Finding a target effective electron mass among crystals that contain arsenic

The question is which of 11 crystals that contain arsenic comes within 0.02 mₑ of an effective electron mass of 0.60 mₑ. Calculations with PBE in VASP check one candidate at a time. A prior relaxation with PBEsol supplies the structures used here. Earlier calculations give the band gap of each candidate:

| candidate | structure | band gap (eV) |
|---|---|---|
| InNi2AsO6 | R3 | 0.368 |
| Al4GaSbAs4 | R3m | 0.515 |
| AlGaIn2As4 | P-42m | 0.308 |
| AlGaAsP | Pc | 1.209 |
| Rb2CuAsCl6 | P-3m1 | 1.478 |
| AlGa7As5P3 | Cm | 0.974 |
| LiAsP3HO10 | C2 | 4.518 |
| Al2InAsP2 | P3m1 | 1.406 |
| Al3GaIn4As8 | I-4m2 | 0.438 |
| AlGaAsP | Pm | 1.174 |
| Al2Ga2BiAs3 | Fmm2 | 0.323 |

Among crystals that contain arsenic, earlier results show that a larger band gap mostly goes with a larger effective electron mass. This guides the choice.

The candidate AlGaAsP (Pc) goes first and gives 0.12 mₑ. The result falls short of the target. We move to a larger band gap and pick LiAsP3HO10 (4.518 eV), which gives 0.85 mₑ. The value is too high. Next comes Rb2CuAsCl6, with a smaller band gap of 1.478 eV, and it gives 0.59 mₑ. This is the crystal sought. The search takes three runs in all.